The following question is considered: which of 11 crystals that contain zinc has a band gap of 5.2 eV, within 0.1 eV? The band gap is obtained with PBE0@PBE in GPAW 26.7.0, one candidate after another. All calculations were performed on structures that had been relaxed with PBEsol beforehand. The candidates are listed below together with their mean atomic mass, which is already known.

| candidate | structure | mean atomic mass (u) |
|---|---|---|
| Zn3CdO4 | Pm | 47 |
| Zn5HgS6 | P3m1 | 60 |
| ZnCdSe2 | P3m1 | 84 |
| MgZnAl4O8 | F-43m | 23 |
| Zn2HgS3 | I-4m2 | 71 |
| MgZnO2 | P4/mmm | 30 |
| Mg3ZnO4 | I4/mmm | 25 |
| Mg2ZnCdO4 | Pm | 36 |
| ZnHgS2 | Pmn2_1 | 83 |
| Sr2ZnTeO6 | C2/m | 46 |
| Zn3Se2S | Imm2 | 64 |

For crystals that contain zinc, a higher mean atomic mass has mostly been found to go with a smaller band gap in earlier results, and the choice of the next candidate is guided accordingly.

1. For the first candidate, ZnCdSe2, the calculation gives 2.3 eV.
2. Since the value falls short of the target, a candidate with a lower mean atomic mass is chosen, namely Mg2ZnCdO4 (36 u). The calculation yields 3.5 eV.
3. To raise the result, a crystal with a lower mean atomic mass is required, and MgZnAl4O8, with 23 u, is selected. It gives 7.1 eV.
4. A linear estimate from the last two results puts the target at a mean atomic mass of about 30 u. The closest remaining candidate is MgZnO2 (30 u), for which 4.2 eV is obtained.
5. If the last two results are joined by a straight line, the target corresponds to a mean atomic mass of about 28 u. Among the remaining crystals, Mg3ZnO4, at 25 u, lies nearest. It yields 5.2 eV.

The target of 5.2 eV is met within the tolerance, and the search among the crystals ends here.